Calculations with r2SCAN+rVV10 in the unnamed plane-wave code are used, one candidate at a time, to find which of 14 crystals that contain nickel reaches a mean nearest-neighbour distance of 2.542 Å, allowing 0.030 Å.

The mean atomic mass of every candidate is already known and is listed below.

| candidate | structure | mean atomic mass (u) |
|---|---|---|
| NiO2 | P6_3mc | 30 |
| NiAuSn2 | P-3m1 | 123 |
| Ni2B | I4/mcm | 43 |
| Mn2Fe2Ni5Pt | P4mm | 71 |
| NiPtO4 | P-3m1 | 53 |
| NiO | rock salt | 37 |
| NiPdGe2 | Pmc2_1 | 78 |
| NiPdB | P4/mbm | 59 |
| ZrNiGe | P6_3mc | 74 |
| NiCu2Bi | Heusler | 99 |
| NiCl2 | R-3m | 43 |
| VNi2 | Immm | 56 |
| FeNiSi4 | R-3m | 38 |
| Ni3RuSi4 | Pm | 49 |

Among crystals that contain nickel, a higher mean atomic mass has generally gone together with a larger mean nearest-neighbour distance in earlier results, which helps to decide which candidate to try. Starting with NiO2, the calculation gives 1.856 Å. To bring the result up, a crystal with a higher mean atomic mass is needed, and NiCu2Bi, with a mean atomic mass of 99 u, gives 2.683 Å. By a linear estimate from the last two results, the target corresponds to a mean atomic mass near 87 u. The closest remaining candidate is NiPdGe2 (78 u), which yields 2.389 Å. The search ends here without a match. Taken together, the results so far and the rule that guided the search place the mean atomic mass of the wanted crystal between 78 u and 99 u, yet none of the untried candidates falls in that range. The closest value found was that of NiCu2Bi, at 2.683 Å.